The density of states near the Fermi level of Ti3MoN2 (Imm2) depends on the share of Ti replaced by Hf. Using PBEsol in Quantum ESPRESSO, we search for the setting that brings it to 0.587 states/eV per atom, within 0.002 states/eV per atom. Each run must use one of the following settings: 0, 33.3, 50, 83.3 and 100 %.

We begin at 100 % and obtain 0.527 states/eV per atom. An extreme setting was tried first. Its result falls short of the target, which leaves settings on one side only. Next: 50 %, with 0.581 states/eV per atom. Since the previous step did not go far enough, the search continues at 0 %, with the result 0.685 states/eV per atom. The target is bracketed by the runs at 0 % and 50 %. A run at 33.3 %, which lies between them, gives 0.587 states/eV per atom. This result lies within the tolerance of the target, and the search ends here.

The runs described in this section are listed below in chronological order.

| share replaced (%) | DOS within 0.4 eV of the Fermi level (states/eV per atom) |
|---|---|
| 100 | 0.527 |
| 50 | 0.581 |
| 0 | 0.685 |
| 33.3 | 0.587 |